Which of the crystals that contain arsenic has the wanted density

Which of 8 crystals that contain arsenic has a density of 5.321 g/cm³, within 0.100 g/cm³? The density is calculated with MACE-MPA-0 in MACE 0.3.16, one candidate at a time. The mean atomic mass is known for every candidate. It is given below:

| candidate | structure | mean atomic mass (u) |
|---|---|---|
| Ca3AsPO8 | R3m | 27.24 |
| SrSn2As2 | R-3m | 94.98 |
| TaNb3As2P2 | Cm | 83.93 |
| Ga4Sb3As | Cm | 89.89 |
| Nb2AsP | Pmn2_1 | 72.93 |
| AlBSbAs | Pmm2 | 58.62 |
| Mg2AsI | R3m | 62.61 |
| Al2GaIn9As12 | Cm | 85.67 |

Earlier work on crystals that contain arsenic links mean atomic mass to density. A higher mean atomic mass mostly comes with a higher density. The choice of candidates follows this. AlBSbAs is calculated first and gives 4.770 g/cm³. Since the result is too low, the next choice is Mg2AsI, with a higher mean atomic mass of 62.61 u. The calculation gives 3.230 g/cm³. The result for Mg2AsI moved away from the target, against the rule of thumb. So the mean atomic mass is not all that counts. The search continues. Since the result is too low, the next choice is Ga4Sb3As, with a higher mean atomic mass of 89.89 u. The calculation gives 5.280 g/cm³. Its result lies within the tolerance of the target value, 5.321 g/cm³. This crystal is the one sought.